### Which biaxial strain in the (110) plane gives Zr3HfO8 (I-42m) the in-plane stress we want?

Using PBE in VASP, we search for the biaxial strain in the (110) plane at which the in-plane stress of Zr3HfO8 (I-42m) equals -4.47 GPa within 0.30 GPa. In this exercise, calculations are limited to -1.6, -0.8, +0.8 and +1.6 %.

We start at -0.8 % and get -2.05 GPa. The current value is too high. We know that more stretching needs more tensile stress. That points to -1.6 % as the next setting, and it gives -4.39 GPa. That meets the target of -4.47 GPa within the tolerance, and the search ends.